Which of 10 crystals of space group Cmmm has a longitudinal speed of sound of 4.0 km/s, within 0.1 km/s? This is found by calculations with PET-OMat-S in UPET, one candidate at a time.

Earlier calculations give the following values of mean nearest-neighbour distance for the candidates.

\begin{tabular}{lr}
\hline
candidate & mean nearest-neighbour distance (Å) \\
\hline
Li2CdCo6Si3 & 2.405 \\
MnZn6 & 2.628 \\
Y3TiN4 & 2.305 \\
SiTeO4 & 1.879 \\
BaNi3O4 & 2.015 \\
Co2NiPt & 2.557 \\
AgMo & 2.658 \\
WMoSi4 & 2.607 \\
GaIn3 & 3.189 \\
Co2IrSn3 & 2.660 \\
\hline
\end{tabular}

For crystals of space group Cmmm, earlier results indicate that a larger mean nearest-neighbour distance mostly goes with a lower longitudinal speed of sound. The candidates are chosen with this in mind.

The search begins with Y3TiN4. It gives 7.7 km/s.

Too high a value is found. Next comes Co2IrSn3, whose mean nearest-neighbour distance is larger, at 2.660 Å. The result is 4.6 km/s.

This is too high. So a crystal with a larger mean nearest-neighbour distance is taken next: GaIn3, with 3.189 Å. It gives 2.7 km/s.

The search ends without a match. From the results so far and the search rule, the wanted crystal should have a mean nearest-neighbour distance between 2.660 Å and 3.189 Å. No untried candidate falls in this range. The closest result was obtained for Co2IrSn3, at 4.6 km/s.